Target minimum optical phonon frequency: a search over crystals with the antifluorite structure

Target: a minimum optical phonon frequency of 153.68 cm⁻¹, within 6.00 cm⁻¹. Candidates: 11 crystals with the antifluorite structure. Each is calculated with PET-OMAD-S in UPET 0.3.1, one at a time. The following table gives the mean nearest-neighbour distance of every candidate. The values come from earlier calculations.

| candidate | mean nearest-neighbour distance (Å) |
|---|---|
| Li2S | 2.4474 |
| Al2Au | 2.6001 |
| K2Te | 3.5042 |
| In2Pt | 2.7602 |
| Li2Sn | 2.8017 |
| Na2Se | 2.9370 |
| Mg2Cd | 2.8946 |
| K2Pt | 3.2390 |
| Ca2Pb | 3.2593 |
| K2Se | 3.2962 |
| Zn2Pt | 2.5424 |

For crystals with the antifluorite structure, a larger mean nearest-neighbour distance mostly goes with a lower minimum optical phonon frequency. The choice of candidate follows this.

The search begins with K2Se. The calculated minimum optical phonon frequency is 115.75 cm⁻¹.

This is too low. A crystal with a smaller mean nearest-neighbour distance is next: K2Pt, with 3.2390 Å. It gives 95.89 cm⁻¹.

K2Pt did not follow the expected trend. Its result moved away from the target, so the mean nearest-neighbour distance does not explain everything. The search continues. To bring the value up, a crystal with a smaller mean nearest-neighbour distance is chosen. This is Mg2Cd (2.8946 Å), which gives 173.98 cm⁻¹.

Linear estimate: a mean nearest-neighbour distance of about 2.9841 Å. Nearest candidate left: Na2Se, with 2.9370 Å. Result: 154.62 cm⁻¹.

This meets the target of 153.68 cm⁻¹. The search ends here.